This brief searches 11 crystals of four elements for a minimum optical phonon frequency of 59.3 cm⁻¹ within 3.0 cm⁻¹. Candidates are calculated one by one with PET-OMat-S in UPET.

Below is the bulk modulus of each candidate, taken from earlier calculations.

| candidate | structure | bulk modulus (GPa) |
|---|---|---|
| Zr2TaMoB8 | Pmmm | 257 |
| LiNbMoO6 | R3 | 61 |
| AlGaIn3N5 | R3m | 136 |
| CsAlC2O6 | R-3 | 59 |
| MgPbAsP | I2_12_12_1 | 42 |
| KIn2AsC | P4mm | 28 |
| ScGaB2O6 | R-3 | 171 |
| VCo2MoAs4 | P-6m2 | 143 |
| Ti2Mo2Si3Ge | Pm | 151 |
| NaAl2AgTe4 | I-4 | 33 |
| FeNi4Pd2Pt | P4mm | 170 |

Earlier results for crystals of four elements show that those with a higher bulk modulus mostly have a higher minimum optical phonon frequency, which guides the choice. Candidate one is LiNbMoO6: 123.5 cm⁻¹. Too high, so the search moves to a lower bulk modulus and takes KIn2AsC, with 28 GPa. The result is 60.9 cm⁻¹. The search ends with this crystal, which meets the target after two runs.